### Picking out one of the crystals that contain gallium by its band gap

Which of 16 crystals that contain gallium has a band gap of 3.93 eV, within 0.20 eV? We calculate the band gap with r2SCAN in GPAW, one candidate at a time. All structures here are relaxed beforehand with PBEsol.

The table lists the mean atomic mass of each candidate, which we already know.

| candidate | mean atomic mass (u) |
|---|---|
| Ga3SbAsP (Pm) | 73 |
| Ga3AsP2 (Imm2) | 58 |
| Al5Ga (C2/m) | 34 |
| Al2GaN3 (I-4m2) | 28 |
| ScGaCu2O4 (C2/m) | 38 |
| MnGaCo2 (Heusler) | 61 |
| YAl2GaN4 (P3m1) | 34 |
| Ga3SbAsP (P3m1) | 73 |
| Ti2AlGa (Pmmm) | 48 |
| GaInN2 (I-42d) | 53 |
| Nb3V3GaGe (R3) | 72 |
| ScAl4Ga2InO12 (P1) | 30 |
| AlGaSbP (Pm) | 62 |
| AlGa3As2P2 (P3m1) | 56 |
| Li2GaAu (F-43m) | 70 |
| Ga3PN2 (P3m1) | 45 |

For crystals that contain gallium, earlier results link a higher mean atomic mass to a smaller band gap in most cases. We let this steer the search.

For Nb3V3GaGe, our first candidate, the band gap is 0.00 eV. We need a higher value, so we choose Al2GaN3, with a lower mean atomic mass of 28 u. Its result is 3.89 eV. That value matches the target, 3.93 eV, and the search ends after two runs.